# Effect of biaxial strain in the (001) plane on the density of AlB5N6 (Cm)

Sought here is the biaxial strain in the (001) plane at which AlB5N6 (Cm) attains a density of 3.28 g/cm³, within 0.01 g/cm³, as calculated with GFN1-xTB in tblite. At present, runs can be set up at 0, +0.8, +1.6 and +2.4 % only.

A first run at 0 % results in 3.38 g/cm³. It is known that stretching a crystal usually lowers its density. As the current value is too high, the next setting is +1.6 %, and it gives 3.29 g/cm³. With this, the search is complete after two runs.